The aim is to find, among 15 films that contain sulfur, one whose electron affinity equals 3.929 eV within 0.100 eV. Candidates are calculated one at a time with LDA, using VASP. Prior to these calculations, the structures were relaxed with r2SCAN. For each candidate, the band gap from earlier calculations is given below.

| candidate | crystal structure | film | band gap (eV) |
|---|---|---|---|
| SnSeS(110) | Imma | 10.6 Å | 0.487 |
| ZrS2(100) | Pca2_1 | 6.4 Å | 1.154 |
| Pb2TeS(11-20) | R-3m | 8.7 Å | 1.056 |
| CdS(10-10) | wurtzite | 7.1 Å | 1.489 |
| SrS(001) | rock salt | 9.0 Å | 2.384 |
| ZnCu2GeSe2S2(010) | Pmn2_1 | 13.2 Å | 0.584 |
| KBiS2(11-20) | R-3m | 12.3 Å | 1.767 |
| KCSN(010) | Pbcm | 6.6 Å | 4.217 |
| Ba2MgSO6(110) | Fm-3m | 11.0 Å | 1.165 |
| Zn2TeS(11-20) | R3m | 6.1 Å | 1.784 |
| Zn3Se2S(100) | Cmc2_1 | 17.6 Å | 1.731 |
| PbSO3(010) | P2_1/m | 10.6 Å | 2.992 |
| CdPb4Te4S(11-20) | R3m | 8.8 Å | 0.944 |
| HfSnS4(110) | Imma | 10.3 Å | 1.065 |
| InAgS2(010) | Pna2_1 | 16.3 Å | 0.816 |

Earlier results for films that contain sulfur show that those with a larger band gap mostly have a smaller electron affinity. This guides the choice of candidates. The first candidate is KCSN(010), with a calculated electron affinity of 2.137 eV. To raise the result, we select SrS(001), with a smaller band gap of 2.384 eV. Its value is 2.366 eV. The value is too low. We therefore turn to InAgS2(010), whose band gap is smaller at 0.816 eV, and obtain 5.152 eV. The linear estimate from the last two results places the target near a band gap of 1.504 eV. The closest remaining candidate is CdS(10-10), at 1.489 eV, which yields 4.691 eV. This is above the target, so a crystal with a larger band gap is next: Zn2TeS(11-20), with 1.784 eV. It gives 3.956 eV. This matches the target of 3.929 eV, so the search ends with this crystal.